The aim is to find the biaxial strain in the (110) plane at which RbAlO2 (Fd-3m) has a volume per atom of 15.994 Å³ to within 0.050 Å³. Each run is a PET-OMAD-S calculation in UPET. Runs are restricted to -1.5, 0, +1.5 and +3 %, with no intermediate settings possible.

A first calculation at 0 % returns 16.306 Å³. The value so far is too high. Since stretching a crystal usually gives it more volume, the next run uses -1.5 %, which gives 15.985 Å³. This is within the tolerance, so the search ends after two runs. Between the runs, interpolation gives about -1.46 % for exactly 15.994 Å³.